Screening crystals that contain hafnium by formation energy

Using the unnamed code at the HSE06 level, we looked for a crystal among 12 crystals that contain hafnium whose formation energy is -0.916 eV/atom, within 0.070 eV/atom, one calculation at a time. Each candidate's mean atomic mass, already known, is given below.

| candidate | structure | mean atomic mass (u) |
|---|---|---|
| Hf3B2 | P4/mbm | 111.4 |
| ScHfSn | P4/nmm | 114.1 |
| HfCu2Se3 | C2/m | 90.4 |
| Hf4CN3 | I4/mmm | 96.0 |
| HfTaCN | R3m | 96.4 |
| Hf4C3O | Cmmm | 95.7 |
| HfTiAl4 | F-43m | 55.7 |
| Hf3C2N | I4/mmm | 95.6 |
| Ba3HfTi2O9 | P-3m1 | 55.3 |
| Zr3HfCN3 | Pm-3m | 63.3 |
| Hf2AlC | R-3m | 99.0 |
| Hf2N2O | I4/mmm | 80.2 |

For crystals that contain hafnium, earlier results show that a higher mean atomic mass mostly goes with a higher formation energy. The choice of candidate follows this. Starting with Hf2N2O, we obtain -2.305 eV/atom. The value is too low, so the next candidate, ScHfSn, has a higher mean atomic mass (114.1 u). It yields -0.570 eV/atom. The last two results, taken on a straight line, point to a mean atomic mass near 107.3 u. Next is Hf3B2, closest at 111.4 u. It gives -0.442 eV/atom. The rule of thumb fails for Hf3B2, whose result moved away from the target. Clearly the mean atomic mass is not the whole story, and the search continues. To bring the value down toward the target, we pick a crystal with a lower mean atomic mass, namely Hf2AlC with 99.0 u. It yields -0.755 eV/atom. From the last two runs, a linear estimate points to a mean atomic mass of about 92.6 u. HfCu2Se3, with 90.4 u, is closest among the rest and yields -0.907 eV/atom. This meets the target of -0.916 eV/atom, so it is the crystal in question.